Calculations with r2SCAN in VASP 6.6.1 were used to locate the strain along [0001] under uniaxial stress at which the volume per atom of La2LuY3O9 (P3m1) came to 14.33 Å³, within 0.02 Å³. Only the settings -3.6, -2.4, -1.2 and 0 % were available for the calculations.

A first calculation was performed at 0 % and yielded 14.36 Å³.

The value obtained so far was too high. Since stretching a crystal usually gives it more volume, the search moved to −1.2 %, which gave 14.28 Å³.

The search ended without a match. The neighbouring settings −1.2 % and 0 % bracketed the target of 14.33 Å³, yet both results were outside the tolerance. 0 % came closest, at 14.36 Å³, and a straight line between the two results reached the target at roughly −0.4 %.